# A search among crystals that contain titanium for a target shear modulus

The question considered here is which of 14 crystals that contain titanium reaches a shear modulus of 52.21 GPa to within 4.00 GPa. Calculations in UPET with PET-OMat-S address it, candidate by candidate. Earlier calculations provide the formation energy for every candidate. These values are collected below.

```
candidate            formation energy (eV/atom)
Ti2Fe8WMo (P3m1)                         -0.135
TiTaMo (P3m1)                            -0.088
TiGa2Ag (Heusler)                        -0.081
Ti2N (P-31m)                             -1.330
Ti2Nb2VN5 (I4mm)                         -1.272
TiMoSi3Ge (Amm2)                         -0.363
TiAlWC (P-3m1)                           -0.405
Ti2Nb3N5 (I4/mmm)                        -1.267
TiAl2Pt (Heusler)                        -0.621
Ti6BC3 (Amm2)                            -0.541
Ti2GaFe3 (P6_3/mmc)                      -0.355
TiW2MoSi8 (Cmmm)                         -0.399
ZrTi2CN2 (I4mm)                          -1.482
HfTiSi2Ge2 (F222)                        -0.429
```

The choice of candidates draws on earlier results for crystals that contain titanium, which indicate that a higher formation energy mostly goes together with a lower shear modulus. Starting with ZrTi2CN2, the calculated shear modulus is 158.95 GPa. The result is above the target, which points to a crystal with a higher formation energy. For Ti2Fe8WMo, with a formation energy of -0.135 eV/atom, the value obtained is 77.27 GPa. To lower the result, a candidate with a higher formation energy is selected, namely TiGa2Ag (-0.081 eV/atom). It yields 16.35 GPa. Since the result falls short of the target, the next candidate is chosen with a lower formation energy. This is TiTaMo, with a formation energy of -0.088 eV/atom, and its calculation yields 49.46 GPa. As this value is within the tolerance of the target, the search is concluded, and this crystal is the one sought.